# Crystals that contain cadmium with a chosen minimum direct gap

Target: a minimum direct gap of 4.7 eV, within 0.1 eV. Candidates: 14 crystals that contain cadmium. Method: PBEsol in FLEUR MaX-R8.1, one calculation at a time. The geometries come from an earlier relaxation with r2SCAN.

The mean atomic mass is known for all of them. It is listed below.

| candidate | mean atomic mass (u) |
|---|---|
| KCdF3 (cubic perovskite) | 41.70 |
| CdS (NiAs type) | 72.23 |
| MgCdSeS (Pmm2) | 61.94 |
| ZnCdSe2 (P3m1) | 83.93 |
| CsCdCl3 (cubic perovskite) | 70.33 |
| RbCdBr3 (cubic perovskite) | 87.52 |
| CdMoSnO6 (P312) | 47.01 |
| In2CdO4 (spinel) | 58.01 |
| CdTe (wurtzite) | 120.00 |
| Al2CdTe4 (I-4) | 96.68 |
| CsCdBr3 (cubic perovskite) | 97.01 |
| CdPbSe2 (P3m1) | 119.39 |
| CsCdF3 (cubic perovskite) | 60.46 |
| Zn2CdSe2S (P3m1) | 72.20 |

For crystals that contain cadmium, a higher mean atomic mass mostly goes with a smaller minimum direct gap. We use this to pick the next candidate.

For CdS, the first candidate, the calculation gives 0.5 eV.

The result is below the target. So the next pick is KCdF3, with a lower mean atomic mass of 41.70 u. It gives 4.7 eV.

This crystal matches the target 4.7 eV. The search stops after two runs.